Determination of the pressure at which HfCoSi (half-Heusler) attains a specified mean nearest-neighbour distance

The pressure at which the mean nearest-neighbour distance of HfCoSi (half-Heusler) reaches 2.4938 Å, within 0.0030 Å, is sought. It is determined by calculations with RPBE in GPAW. Runs are limited to the following settings: 0, 3, 6 and 12 GPa.

The first run, at 0 GPa, gives 2.5276 Å.

A value that is too high has been obtained up to this point. Given that pressure usually brings the atoms closer together, the next run is made at 6 GPa. The result is 2.4958 Å.

Agreement with the target within the tolerance is reached, and the search is closed, two runs having been made.